Adjusting biaxial strain in the (001) plane to reach a target volume per atom in VTl3Se4 (I-43m)

Target for this search: a volume per atom of 26.7 Å³ for VTl3Se4 (I-43m), within 0.1 Å³, set by choosing the biaxial strain in the (001) plane. The runs are done with PBEsol in Quantum ESPRESSO. At present, the calculations can be carried out at -4.5, -3, -1.5 and 0 % only.

Starting at 0 %, the calculation gives 28.0 Å³.

The value so far is too high. Because stretching a crystal usually gives it more volume, the next run uses −1.5 %, which gives 27.4 Å³.

Following a linear estimate from the last two results, the target lies near −3.2 %, so the next run is at −3 %. It gives 26.9 Å³.

Going further in the same direction, the run at −4.5 % gives 26.4 Å³.

At this point the search stops with no setting inside the tolerance. For the neighbours −4.5 % and −3 % the results enclose 26.7 Å³, and the nearer one is −3 %, with 26.9 Å³. Drawing a straight line between the two results gives about −3.6 % for the target.